### Finding the share of S replaced by Cl that gives W3Se2S4 (Cm) a desired lattice parameter c

We want to find the share of S replaced by Cl at which W3Se2S4 (Cm) has a lattice parameter c of 9.685 Å, to within 0.005 Å, using SevenNet-0+D3(BJ) calculations in SevenNet. Calculations are available only at the following settings: 0, 5, 8.33 and 12.5 %.

A first calculation at 5 % yields 9.663 Å. The value is too low, and the direction to move is not yet known, so a second run follows at 8.33 %. It yields 9.671 Å. From a linear estimate based on the last two runs, the target should be reached near 14.2 %. The closest setting we can use is 12.5 %, and it yields 9.697 Å. The two neighbouring settings 8.33 % and 12.5 % bracket the target of 9.685 Å, and neither comes within the tolerance. The nearer result belongs to 12.5 % and equals 9.697 Å. Drawing a straight line between the two results suggests that the target would be reached at about 10.6 %.